**Finding the right biaxial strain in the (0001) plane for a target minimum direct gap in Zn5Te3Se2 (R3m)**

At which biaxial strain in the (0001) plane does the minimum direct gap of Zn5Te3Se2 (R3m) come to 0.42 eV, within 0.01 eV? I tried to answer this with PBEsol calculations in VASP. Only the following settings could be computed: -3.6, -2.4, -1.2 and 0 %.

My first run, at 0 %, gives 0.55 eV. At the edge of the available range, the first setting gives a value above the target. The search is thus restricted to one side. Setting −2.4 % is tried next and yields 0.48 eV. A straight line through the last two runs reaches the target at about −4.5 %. The nearest setting available is −3.6 %, and it gives 0.42 eV. This is within the tolerance, so the search is over.